### Finding a target band gap among crystals of space group P2/m

Among 10 crystals of space group P2/m, we look for one that reaches a band gap of 2.726 eV, within 0.100 eV, calculating each candidate with rSCAN in VASP. Before these calculations, the crystal structures were relaxed with PBEsol.

For every candidate, we already know the mean atomic mass, listed here:

```
candidate  mean atomic mass (u)
Pt8Si3Ge                 143.13
Nb5W                     108.06
HfSn3O8                   55.22
Zr2HfGeO8                 46.80
SiGe3O8                   31.16
HfGeSn2O8                 51.38
WMo5                     110.60
Ti4Si3Ge                  43.54
Zr2HfNbO8                 48.49
Zr3GeO8                   39.52
```

The choice follows a trend from earlier results for crystals of space group P2/m: those with a higher mean atomic mass mostly have a smaller band gap.

The first candidate, Zr2HfNbO8, gives 0.000 eV. Too low, so we pick a crystal with a lower mean atomic mass, namely SiGe3O8 at 31.16 u. It yields 2.795 eV. With this result, the search has found the crystal it needs.